The search covers 13 crystals of the WC type. Target: a maximum zone-centre phonon frequency without LO shift of 304 cm⁻¹, within 10 cm⁻¹. Each candidate is calculated in turn, with PBEsol in VASP.

Earlier calculations give the volume per atom of each candidate:

\begin{tabular}{lr}
\hline
candidate & volume per atom (Å³) \\
\hline
ZnCd & 17.68 \\
NbC & 11.33 \\
AlAg & 16.17 \\
LiAl & 15.92 \\
LiPd & 13.48 \\
VAl & 14.13 \\
TiS & 14.32 \\
MoGe & 15.55 \\
AgMo & 15.86 \\
LiMg & 20.95 \\
HgPb & 26.80 \\
MnFe & 10.03 \\
ZnHg & 19.02 \\
\hline
\end{tabular}

Earlier results cover crystals of the WC type. In these, the maximum zone-centre phonon frequency without LO shift is mostly lower where the volume per atom is larger. The search uses this as a guide. The first candidate is VAl. Its maximum zone-centre phonon frequency without LO shift comes out at 368 cm⁻¹. Too high. AlAg, with a larger volume per atom of 16.17 Å³, comes next. It yields 262 cm⁻¹. A straight line through the last two results puts the target at a volume per atom of about 15.36 Å³. Of the remaining candidates, MoGe comes nearest, at 15.55 Å³. It gives 307 cm⁻¹. This crystal meets the target of 304 cm⁻¹. The search stops.